Identifying a crystal with a target mean nearest-neighbour distance among crystals of space group Fmm2

We sought, among 11 crystals of space group Fmm2, a crystal with a mean nearest-neighbour distance of 2.601 Å to within 0.030 Å. Candidates were calculated one after another with MACE-MPA-0 using MACE 0.3.16. The following table gives the known mean atomic mass of each candidate.

```
candidate     mean atomic mass (u)
Al2B2SbP3                       36
Cs2Tl2Br3Cl3                   102
Al3InNi2                        52
W5Si9Ge                         83
Al3InAg2                        69
Lu3GeN3O2                       75
La3Eu3Ga2O10                    65
NbAl5AgW2                       78
TaNb7P8                         67
Al3InAu2                        98
La3Lu3Ga2O10                    69
```

For crystals of space group Fmm2, earlier results indicate that the mean nearest-neighbour distance is mostly larger where the mean atomic mass is higher. The search made use of this relation.

The first candidate, La3Lu3Ga2O10, gives a mean nearest-neighbour distance of 2.141 Å.

To raise the result, we selected a crystal with a higher mean atomic mass: Al3InAu2, at 98 u. Its calculation yields 2.731 Å.

As the result exceeds the target, we turned to a crystal with a lower mean atomic mass, namely W5Si9Ge (83 u), which yields 2.608 Å.

This agrees with the target of 2.601 Å within the tolerance, so this crystal is the one sought, identified after three runs.